Screening crystals that contain carbon by density

Among 16 crystals that contain carbon, which one reaches a density of 9.683 g/cm³, within 0.300 g/cm³? Calculations with PBE in Quantum ESPRESSO 7.5 go through them one at a time. For every candidate, the mean atomic mass is known in advance, as the table shows.

```
candidate            mean atomic mass (u)
W2C (Pbcn)                            127
Si2CO6 (C222)                          18
SiCO4 (F-43m)                          17
VGaC2 (P3m1)                           36
TiTaC2 (P2/m)                          63
NbSiC2 (P6_3mc)                        36
Zr2HfMoC4 (Cm)                         63
Nb2V2CN3 (Cm)                          43
ZrHf3C4 (R-3m)                         84
Nb4WC5 (R-3m)                          62
LiCo3C (Pm-3m)                         39
ZrSiC2 (Pmc2_1)                        36
Nb3Ga2Fe3C2 (P-4m2)                    61
Ti3CdC (Pm-3m)                         54
Nb4AlC3 (P6_3/mmc)                     54
Si4GeSnC4 (Imm2)                       35
```

Earlier results for crystals that contain carbon show that those with a higher mean atomic mass mostly have a higher density, which helps guide the choice.

The search opens with W2C, and the result is 16.669 g/cm³.

Above target. Next is ZrHf3C4, chosen for its lower mean atomic mass (84 u), and it gives 11.021 g/cm³.

That is too high, so a crystal with a lower mean atomic mass is next: TiTaC2, whose mean atomic mass is 63 u. It gives 9.796 g/cm³.

That is a match, which ends the search after three runs.